# Setting the elastic constant C13 of MoC (WC type) by pressure

We looked for the pressure that brings the elastic constant C13 of MoC (WC type) to 197.4 GPa (tolerance 2.0 GPa), calculating with PET-OMAD-S in UPET 0.3.1. Only 0, 2.5, 5 and 10 GPa can be used as settings for the runs.

We started at 0 GPa, which gives 181.0 GPa. Starting from an extreme setting gave a value below the target. That leaves only the settings on one side, and 2.5 GPa comes next, at 189.0 GPa.

Linearly, the target should lie near 5.1 GPa. The closest setting available is 5 GPa, and it gives 197.3 GPa. This is close enough to 197.4 GPa, and the search ends after three runs.